## Tuning the lattice parameter a of Mg2Ge (antifluorite) by pressure

Target: a lattice parameter a of 6.2055 Å for Mg2Ge (antifluorite), within 0.0080 Å. The setting varied is pressure, and the lattice parameter a is calculated with PBEsol using Quantum ESPRESSO. Runs are available only at 0, 1.5, 3 and 4.5 GPa.

First, at 3 GPa: 6.2550 Å.

At this stage the value is too high. Given that pressure usually shortens the lattice parameters, 4.5 GPa is the setting to try. It returns 6.2088 Å.

This lies within tolerance of the target of 6.2055 Å, and the search ends after two runs.